The aim is to find the biaxial strain in the (010) plane at which the minimum direct gap of Ga3InO6 (Cm) equals 1.715 eV to within 0.007 eV. Calculations were performed with PBEsol in Quantum ESPRESSO 7.5. The computed settings are restricted to -0.5, 0, +0.5 and +1 %.

At 0 %, the first calculation yields 1.815 eV. As the value is above the target and its dependence on the setting is not yet known, a further run was made at +1 %, yielding 1.716 eV. The result agrees with the target of 1.715 eV within the tolerance, so no further runs were made.